Which of 10 crystals that contain carbon has an energy of the first bright exciton of 5.444 eV, within 0.090 eV? The energy of the first bright exciton is calculated with G0W0+BSE in VASP 6.6.1, one candidate at a time. Structural relaxation had been carried out earlier with HSE06+D3, not with the method of these calculations.

Known values of the mean atomic mass for the candidates are as follows.

| candidate | structure | mean atomic mass (u) |
|---|---|---|
| H4CSN2 | Pmc2_1 | 10 |
| H4CN2O | P-42_1m | 8 |
| TeCO | R3m | 52 |
| RuC3Br2O3 | C2/m | 38 |
| H4CN2O | Pnma | 8 |
| CF4 | C2/c | 18 |
| AgCN | R3m | 45 |
| CS2 | rutile | 25 |
| AuCN | R3m | 74 |
| H4SeCN2 | Pmc2_1 | 15 |

Previous calculations on crystals that contain carbon show a tendency for the energy of the first bright exciton to be lower when the mean atomic mass is higher, and this informs the selection. The search begins with CF4. Its energy of the first bright exciton is calculated as 12.024 eV. The value lies above the target. The next candidate has a higher mean atomic mass: AuCN, at 74 u, which gives 4.848 eV. The value lies below the target. The next candidate has a lower mean atomic mass: TeCO, at 52 u, which gives 5.451 eV. The crystal therefore meets the requirement, and the search stops after three runs.